## Worked example: finding the strain along [100] under uniaxial stress at which FeNi (P4/mmm) reaches a chosen mean nearest-neighbour distance

The task: find the strain along [100] under uniaxial stress at which FeNi (P4/mmm) has a mean nearest-neighbour distance of 2.459 Å, give or take 0.001 Å. Each trial is a PBEsol calculation run in VASP. For this exercise, a calculation can be done at -1.5, 0, +1.5 and +3 %, but not in between or beyond these values.

At 0 %, the first calculation gives 2.456 Å. With the result too low, we use a piece of physics: stretching a crystal usually moves its atoms apart. That puts the next setting at +3 %, and the calculation gives 2.459 Å. That is close enough. The setting +3 % gives 2.459 Å, and the target of 2.459 Å is met after two runs.